Calculations with PET-OMAD-S in UPET are used to find the biaxial strain in the (001) plane at which the maximum zone-centre phonon frequency without LO shift of Si2Ge (Imm2) comes to 469.01 cm⁻¹, within 0.80 cm⁻¹. Calculations can be run only at the settings -0.8, 0, +0.8 and +1.6 %, so the answer has to be taken from among these values.

The search starts at 0 %, with a result of 475.57 cm⁻¹. This is too high. With only one run, the direction is not yet known, so a second run is made at +0.8 %. It gives 471.15 cm⁻¹. Moving on in the same direction, the next run at +1.6 % gives 467.02 cm⁻¹. The target of 469.01 cm⁻¹ falls between the results for +0.8 % and +1.6 %, which are adjacent settings, and neither result is close enough. Of the two, +1.6 % comes nearest with 467.02 cm⁻¹. Interpolating linearly, the target would be met at roughly +1.21 %.